La (Pm-3m): setting the pressure by means of the volume per atom

The question is at which volume per atom the pressure of La (Pm-3m) reaches −0.6 GPa, within 0.2 GPa. Calculations with RPBE in VASP 6.6.1 provide the answer. Calculations are available only at 35.709, 37.263, 40.368, 41.921 and 43.473 Å³, so the search is confined to these settings.

Starting at 37.263 Å³, the calculation gives 1.0 GPa. It is known that a smaller volume means a higher pressure. As the result so far was too high, the search continued with 40.368 Å³, yielding −0.7 GPa. This lies within the tolerance, and the search ended there.